The question is which pressure brings the lattice parameter a of HfSi3Ge2C2 (P3m1) to 3.138 Å, within 0.006 Å. Calculations with PBE in GPAW 26.7.0 answer it. Runs are possible only at 0, 4, 8, 12 and 16 GPa.

The first run, at 12 GPa, gives 3.036 Å. The value so far is too low. It is known that pressure usually shortens the lattice parameters. This points to 8 GPa. The run there gave 3.065 Å. A straight line through the last two runs reaches the target near -2.1 GPa. The nearest available setting is 0 GPa. It gives 3.134 Å. The result lies within the tolerance. No further runs are needed.